The density of Cu2B2SeS3 (C2) should come to 4.407 g/cm³, within 0.010 g/cm³. The question is which biaxial strain in the (001) plane achieves this. Runs with PET-OMat-S in UPET are used to find out. The search is limited to -2, -1, 0, +1 and +2 %. Runs cannot be made at any other setting.

At 0 %, the first calculation gives 4.514 g/cm³. The value so far is too high. It is known that stretching a crystal usually lowers its density. The next setting is therefore +1 %. It gives 4.459 g/cm³. A straight line through the last two runs reaches the target at about +1.9 %. The nearest available setting is +2 %. It gives 4.404 g/cm³. That is close enough to 4.407 g/cm³. No further runs are needed.